The task is to find the biaxial strain in the (0001) plane that brings the band gap of Si7SnC8 (R3m) to 1.87 eV, within 0.01 eV, using GFN1-xTB in tblite. For the structures, we used ones already relaxed with PBE, a separate method from the one used here. Here the choice is fixed in advance: a run is possible at -1, -0.5, 0, +0.5 and +1 % and at no other setting.

Our first run is at 0 %, and it returns 1.83 eV. That's too low, and from one run we can't tell which way to move, so the next run is at +0.5 %. It gives 1.87 eV. Here the result is inside the tolerance, and the search is done after two runs.